The question is which pressure gives CdTe (zinc blende) a mean nearest-neighbour distance of 2.80 Å, to within 0.01 Å, and it is answered by PBE calculations in Quantum ESPRESSO. Calculations are available only at 0, 1.5, 3 and 4.5 GPa, so the answer has to be chosen from among these settings.

At 4.5 GPa, the first run gives a value of 2.77 Å. We know that pressure usually brings the atoms closer together. With the value so far too low, this tells us to continue with 1.5 GPa, and that run yields 2.83 Å. A straight line through the last two runs reaches the target at about 3.0 GPa. The nearest available setting is 3 GPa, which gives 2.80 Å. With this result inside the tolerance, the search is finished.